**Tuning the density of AlAgO2 (R-3m) by biaxial strain in the (10-10) plane**

For AlAgO2 (R-3m), the biaxial strain in the (10-10) plane is sought at which the density comes to 6.18 g/cm³, with a tolerance of 0.01 g/cm³. Each run uses PBEsol as implemented in the unnamed code. The available runs are restricted to the settings 0, +0.8, +1.6 and +2.4 %.

Starting at +0.8 %, the calculation returns 6.25 g/cm³.

It is known that stretching a crystal usually lowers its density. With the present value too high, the appropriate next setting is +1.6 %, and it gives 6.17 g/cm³.

The value is within the tolerance of the target, so the search stops here, after two runs in total.

The setting for exactly 6.18 g/cm³, interpolated between the runs, is about +1.500 %.